**Control of strain normal to the plane in In2Pt (antifluorite) by biaxial strain in the (001) plane**

The task is to find the biaxial strain in the (001) plane at which In2Pt (antifluorite) has a strain normal to the plane of 1.194 %, to within 0.200 %. Calculations with PET-OMat-S, run in UPET, are used for this. For this question, the available settings are -2, -1, +1 and +2 % only.

The search starts at +1 %. The result there is −1.222 %.

The current value is too low, and a crystal that is stretched in a plane usually gets thinner across it. Accordingly, −2 % is chosen next. It gives 2.654 %.

From a linear estimate based on the last two runs, the target should be reached at roughly −0.9 %. The nearest available setting is −1 %, so the next run is made there. It gives 1.326 %.

The run at −1 % gives 1.326 %, close enough to 1.194 %. The search ends here after three runs.